A wanted minimum direct gap for YNiSb (half-Heusler), reached by changing the biaxial strain in the (001) plane

The minimum direct gap of YNiSb (half-Heusler) should reach 1.082 eV within 0.007 eV. The biaxial strain in the (001) plane is varied to find the point. Method: LDA, program: FLEUR. Structures come from an earlier relaxation with r2SCAN. Calculations can be done for -1.6, -0.8, 0, +0.8 and +1.6 % and for no other settings.

At 0 %, the first calculation gives 1.199 eV. The value lies above the target. A second run at −1.6 % should show the direction. It gives 1.208 eV. That step went the wrong way. Turning back to +1.6 % gives 1.077 eV. The target was 1.082 eV. This result is within the tolerance. No further runs are needed. An interpolated estimate for exactly 1.082 eV: about +1.534 %.